A search was made among 9 crystals of space group R3m that contain phosphorus for a minimum direct gap of 1.264 eV, within 0.070 eV, with each candidate calculated in turn using HSE06 in the unnamed plane-wave code. The atomic positions and cell shapes were taken from an earlier relaxation with r2SCAN. The candidates are listed below together with their mean atomic mass, which was known in advance.

```
candidate    mean atomic mass (u)
B5SbAs3P                     43.2
GaIn6P7                      69.7
Al7Sb2As2P3                  48.2
B5SbAsP3                     34.4
Al3In2As2P3                  55.3
Ga7As5P2                     66.0
Ga5SbAs3P                    72.6
Ga3In2As2P3                  68.2
Ga7Sb2As2P3                  69.6
```

Among crystals of space group R3m that contain phosphorus, a higher mean atomic mass had been found mostly to go with a smaller minimum direct gap in earlier results. The search made use of this trend.

For Ga7Sb2As2P3, the first candidate, the calculated minimum direct gap was 0.288 eV.

As the value fell short of the target, the next candidate was Al7Sb2As2P3, whose mean atomic mass was lower at 48.2 u. The result was 1.278 eV.

This crystal satisfied the requirement of 1.264 eV, and the search closed after two runs.